Finding the share of Al replaced by Ga that gives AlCuO2 (P6_3/mmc) a chosen mean nearest-neighbour distance

We want to find the share of Al replaced by Ga at which AlCuO2 (P6_3/mmc) has a mean nearest-neighbour distance of 1.900 Å, give or take 0.001 Å. To get there we run SevenNet-l3i5 calculations in SevenNet. Keep in mind that runs are possible only at 0, 25, 50, 75 and 100 %, and at no other setting.

Starting at 25 %, we get 1.893 Å.
That falls short of the target. Since one run can't show the direction, we also try 75 %, which gives 1.900 Å.
That is within the tolerance of the target, so the search ends here.